**Screening films with (11-20) faces by electron affinity**

For 11 films with (11-20) faces, PBEsol calculations in SIESTA 5.4.2 determine the electron affinity one crystal at a time until one matches 2.86 eV within 0.09 eV.

From earlier calculations, the band gap of every candidate is known:

| candidate | crystal structure | film | band gap (eV) |
|---|---|---|---|
| GaInSbP(11-20) | P3m1 | 6.3 Å | 0.67 |
| KYS2(11-20) | R-3m | 8.1 Å | 2.39 |
| Mg2Cd3Te5(11-20) | R3m | 6.9 Å | 1.99 |
| Ga2SbAs(11-20) | R3m | 6.3 Å | 0.00 |
| Si3Ge(11-20) | R3m | 3.9 Å, H-capped | 2.09 |
| MgCd2S3(11-20) | P3m1 | 4.1 Å | 2.78 |
| MgZn3O4(11-20) | R3m | 4.8 Å | 2.05 |
| AlAgO2(11-20) | P6_3/mmc | 5.8 Å | 1.59 |
| SnPbSeS(11-20) | R3m | 8.4 Å | 0.91 |
| RbBrO3(11-20) | R3m | 9.2 Å | 3.64 |
| BaSrI2F2(11-20) | R-3m | 6.4 Å | 3.29 |

Earlier results for films with (11-20) faces show that those with a larger band gap mostly have a smaller electron affinity. This guides the choice among the candidates.

1. AlAgO2(11-20) comes first and gives an electron affinity of 3.89 eV.
2. To bring the value down, the next candidate is BaSrI2F2(11-20), with a larger band gap of 3.29 eV. It gives 1.79 eV.
3. A straight line through the last two results puts the target at a band gap of about 2.42 eV. Among the remaining candidates, KYS2(11-20) comes nearest (2.39 eV), and it gives 2.03 eV.
4. That is too low, so the next candidate has a smaller band gap: Mg2Cd3Te5(11-20), at 1.99 eV. It gives 3.45 eV.
5. From a straight line through the last two points, the target lies at a band gap near 2.16 eV. The nearest remaining crystal, Si3Ge(11-20) at 2.09 eV, returns 2.89 eV.

That matches the target of 2.86 eV within the tolerance, and the search ends after five runs.